Objective: find the strain along [010] under uniaxial stress at which the volume per atom of Zn3TeSeS (Imm2) reaches 23.21 Å³ within 0.03 Å³. Each run is a PBEsol calculation in VASP 6.6.1. Runs are available only at the following settings: -3, -1.5, 0, +1.5 and +3 %.

At −3 %, the calculated value is 22.74 Å³. As stretching a crystal usually gives it more volume, a value that is too low indicates on which side to continue. The next run uses 0 % and yields 23.03 Å³. A straight line through the two most recent results crosses the target at approximately +1.9 %. Calculated at +1.5 %: 23.16 Å³. Moving further in the same direction, to +3 %, gives 23.29 Å³. The search ends without a setting that satisfies the tolerance. Adjacent settings +1.5 % and +3 % bracket the target of 23.21 Å³, but both miss it by more than the tolerance. +1.5 % comes closest, with 23.16 Å³. By linear interpolation, the target would be reached at about +2.1 %.